For InP (zinc blende), I searched for the biaxial strain in the (001) plane that brings the mean nearest-neighbour distance to 2.5415 Å ± 0.0007 Å. All runs used PBEsol+D3(BJ) in SIESTA. The available settings are limited to -1, -0.5, 0, +0.5 and +1 %, and I have no runs at any other value.

At 0 %, the first result was 2.5380 Å. The last value was too low. Because stretching a crystal usually moves its atoms apart, I chose +1 % for the next run, and it gave 2.5452 Å. The linear estimate from the two latest runs is +0.49 %. Taking the nearest setting, +0.5 %, I obtained 2.5416 Å. The result lies within the tolerance of the target, so no further runs are needed.

The table below lists all runs described above in the order in which I made them.

| strain (%) | mean nearest-neighbour distance (Å) |
|---|---|
| 0 | 2.5380 |
| 1 | 2.5452 |
| 0.5 | 2.5416 |